Finding the biaxial strain in the (100) plane that gives SrSnO3 (I4/mcm) a chosen minimum direct gap

This page records a search for the biaxial strain in the (100) plane at which the minimum direct gap of SrSnO3 (I4/mcm) comes to 1.879 eV, with a tolerance of 0.030 eV. All runs use LDA in SIESTA 5.4.2. For the structures, we used geometries relaxed with r2SCAN. We can run calculations at -3, -1.5, 0, +1.5 and +3 % and at no other settings.

A first calculation at 0 % yields 1.571 eV. That falls short of the target. To find out which way to go, we add a run at -1.5 %, and it gives 1.719 eV. The linear estimate based on the last two results is about -3.1 %, so the next run is at -3 %, the nearest available setting. It gives 1.869 eV. That is within the tolerance, and the search is complete.